We look for the share of Si replaced by Ge that gives Si (diamond) a Debye temperature of 474 K, within 20 K. Each run is a PET-OMat-S calculation in UPET 0.3.1. Runs were possible at a fixed set of settings only. These were 0, 25, 50, 87.5 and 100 %.

We start at 0 %. The result is 616 K. With 50 %, the value is 439 K. This setting comes next because the first run, at one end of the range, gave a value that was too high. Only one side was left to try.

Since 0 % and 50 % fall on either side of the target, 25 % comes next. It yields 514 K. The best the search can offer is 50 %, with 439 K. It is not within the tolerance. The target of 474 K lies between the results for the neighbouring settings 25 % and 50 %. On a straight line between those results, it would be reached at about 38 %.